The aim is a minimum direct gap of 3.76 eV for Zr2HfO6 (P-3m1), within 0.01 eV. The pressure required is searched for with PBE in CP2K. No settings other than 0, 2.5, 5, 7.5 and 10 GPa were considered in the runs.

The first calculation, at 7.5 GPa, results in 3.86 eV. The value is too high. Since one run does not show which way to go, a second run is made at 2.5 GPa, giving 3.79 eV.

A straight line through the last two runs reaches the target at about 0.4 GPa. The nearest available setting, 0 GPa, gives 3.76 eV. This result lies within the tolerance, so no further runs are made.